The aim is a crystal with a band gap of 3.6 eV, within 0.2 eV, chosen from 11 crystals that contain germanium. Candidates are calculated one by one with HSE06 in VASP. I should add that the structures themselves were relaxed earlier with PBEsol, not with the method used for these values. Each candidate comes with a known mean atomic mass, given in this table.

```
candidate    structure  mean atomic mass (u)
Ge2BiSb3Se8         Pm                    97
SiGeO4         P-42_1m                    27
HfSi3Ge2N8          Pm                    37
Si5Ge3            Amm2                    45
GeSn3O8            R3m                    46
TiGeSn2O8          P-1                    40
Si2Ge3             R3m                    55
Li2La2Ge3         Cmcm                    73
Zr2SiGeO8           Pm                    34
Ti3Pt3Si2Ge      P-62m                    95
TiGeO4            P6_3                    31
```

Earlier results for crystals that contain germanium show that those with a higher mean atomic mass mostly have a smaller band gap. I use this to guide my choice.

For Li2La2Ge3, the first candidate, I find 0.0 eV.

The result is too low. The next candidate should have a lower mean atomic mass, so I take TiGeO4, with 31 u, and obtain 6.1 eV.

Drawing a straight line through the two latest points, I expect the target at a mean atomic mass of about 48 u. I take GeSn3O8, at 46 u, the nearest one left, and obtain 3.5 eV.

That is within the tolerance, so this is the crystal I was looking for.